## Finding a crystal with a target minimum direct gap among crystals that contain indium

Suppose we need a minimum direct gap of 1.377 eV, within 0.200 eV, and have 14 crystals that contain indium to choose from. Using GLLB-SC in GPAW, we calculate the minimum direct gap of one candidate after another. The crystal structures were relaxed beforehand with another method, r2SCAN. Each candidate's mean atomic mass is already available:

| candidate | structure | mean atomic mass (u) |
|---|---|---|
| Al3GaIn2As3P3 | Cm | 58.2 |
| AlGa2In2As5 | Cm | 77.1 |
| Cs2InAgCl6 | Fm-3m | 70.1 |
| YSc2InN4 | C2/m | 43.7 |
| AlIn2N3 | Imm2 | 49.8 |
| AlInAs2 | R3m | 72.9 |
| InBO3 | R-3c | 34.7 |
| YSc2InO6 | R3 | 39.0 |
| Al5InN6 | P3m1 | 27.8 |
| Al2GaInP4 | Amm2 | 45.3 |
| AlInSbP | Pmm2 | 73.6 |
| ScInO3 | P3m1 | 41.6 |
| Li3InF6 | Fm-3m | 25.0 |
| In2AsP | P-4m2 | 83.9 |

Among crystals that contain indium, a higher mean atomic mass mostly goes with a smaller minimum direct gap, according to earlier results. This helps us choose. The calculation for In2AsP, the first candidate, gives 0.593 eV. That is too low, so the next crystal should have a lower mean atomic mass: AlGa2In2As5, with 77.1 u. It gives 0.742 eV. A straight line through the last two results puts the target at a mean atomic mass of about 48.1 u. Of the crystals left, AlIn2N3 (49.8 u) comes nearest, and it gives 1.428 eV. This is the crystal we were looking for.